This search targets a uniaxial stress of −2.633 GPa (within 0.500 GPa) for Sr2TiNbO6 (I4/m) by varying the strain along [100] under uniaxial stress. All runs use r2SCAN in VASP 6.6.1. I could only run calculations at -2, -1, +1 and +2 %, so the answer is restricted to these settings.

At +1 %, the first calculation yields 2.389 GPa. At this point my result was too high. It is known that more stretching needs more tensile stress, so the next setting I chose was −2 %, and it yielded −4.943 GPa. A straight line through the last two runs reaches the target at about −1.1 %. The nearest available setting is −1 %, which gives −2.413 GPa. This matches the target of −2.633 GPa within the tolerance, so I stopped the search after three runs.